# Finding the pressure that gives SrSe (rock salt) a chosen lattice parameter a

This section looks for the pressure at which the lattice parameter a of SrSe (rock salt) comes to 6.2965 Å (to within 0.0100 Å). The calculations use PBE in GPAW 26.7.0. Runs are possible at 0, 2, 4 and 6 GPa and at no other settings.

The search starts at 2 GPa. The result there is 6.2065 Å. The value so far is too low. Since pressure usually shortens the lattice parameters, the next setting to try is 0 GPa, which gives 6.2974 Å. That is close enough to the target to count, and the search ends here. An interpolation between the runs puts the point of exactly 6.2965 Å at roughly 0.02 GPa.